### Finding the share of Ca replaced by Sr at which Ca4Al6O13 (I-43m) reaches a target Young's modulus

Question: what share of Ca replaced by Sr gives Ca4Al6O13 (I-43m) a Young's modulus of 64 GPa, within 1 GPa? The runs below use rigid-ion Morse as implemented in LAMMPS 22 Jul 2025. Runs are available at 25, 50, 75 and 100 % and at no other settings.

I start at 100 % and obtain 54 GPa. My first run used the setting at one end of the range, and its result came out too low. That leaves only settings on one side, so I ran 75 % next, which gives 61 GPa. Since the last step helped but did not suffice, I go further, to 25 %, and obtain 69 GPa. The linear estimate from the last two runs is about 56 %. I run the closest setting, 50 %, and get 65 GPa. This meets the target within the tolerance, which ends the search after four runs.